The task was to set the biaxial strain in the (0001) plane so that SrTiO3 (P6_3/mmc) had a density of 4.92 g/cm³, within 0.01 g/cm³. Calculations with PET-OMAD-S in UPET 0.3.1 answered it. The answer had to come from runs at 0, +1.2, +2.4 and +3.6 %. Those were the only settings allowed.

We started at 0 %. The result was 5.01 g/cm³. So far the result was too high. It is known that stretching a crystal usually lowers its density. That pointed to +2.4 % as the next setting. The run gave 4.84 g/cm³. We drew a straight line through the last two results. It hit the target near +1.3 %. We ran the closest setting, +1.2 %, and got 4.93 g/cm³. That met the tolerance. The search was over after three runs.